**Search for the biaxial strain in the (0001) plane that gives HfS2 (CdI2 type) a target in-plane stress**

The search concerns HfS2 (CdI2 type): which biaxial strain in the (0001) plane gives an in-plane stress of -1.676 GPa, within 0.200 GPa? It is carried out with PBE+D3(BJ) in VASP. The available settings are limited to -1, -0.5, +0.5 and +1 %.

A first run at -0.5 % gives -0.874 GPa.

So far the result is too high. It is known that more stretching needs more tensile stress. The next setting was therefore -1 %, which gave -1.779 GPa. The target of -1.676 GPa is met within the tolerance. The search is complete after two runs.